This section shows how the pressure needed for a lattice parameter a of 3.7413 Å in GaP (R-3m) can be found by calculation. We accept a deviation of 0.0080 Å and use PBEsol in CP2K. The available settings are limited to 0, 4, 8 and 12 GPa, and the answer must be sought among these.

We begin at 4 GPa and obtain 3.7895 Å. Our result is too high, and we use what is known to decide the next step. As pressure usually shortens the lattice parameters, the appropriate setting is 12 GPa. With it we obtain 3.6951 Å. A linear estimate from the last two runs places the target near 8.1 GPa. The closest setting we can use is 8 GPa, and there the result is 3.7390 Å. This is within the tolerance of the target, so the search ends here after three runs.